Among 10 crystals that contain indium, the search looks for one whose formation energy comes to -0.158 eV/atom, give or take 0.010 eV/atom, calculating candidates one by one with revTPSS in VASP 6.6.1.

For every candidate, the volume per atom is known from previous calculations, as the following table shows.

```
candidate       structure  volume per atom (Å³)
GaInSb2              P3m1                31.828
Ga6In2SbAsP6           P1                22.900
In5Sb4P               R3m                33.193
GaIn2SbAs2           Imm2                28.566
InSb          zinc blende                35.065
In4SbAsP2              Pm                28.803
GaIn3S6                R3                21.312
Al3InSbAsP2            Pm                24.500
InNi2            P6_3/mmc                13.412
In3AsP2              P3m1                26.756
```

Past results for crystals that contain indium suggest that a larger volume per atom mostly comes with a higher formation energy. The search leans on that tendency when picking candidates. The search starts with Al3InSbAsP2, which gives -0.290 eV/atom. Being too low, the result points towards a larger volume per atom, so In4SbAsP2 is tried next. Its volume per atom is 28.803 Å³, and it yields -0.092 eV/atom. Following a straight line through the last two points leads to a volume per atom of about 27.369 Å³. The best match left is In3AsP2, with 26.756 Å³, and the calculation returns -0.156 eV/atom. This result is close enough to the target of -0.158 eV/atom, which makes this crystal the one sought.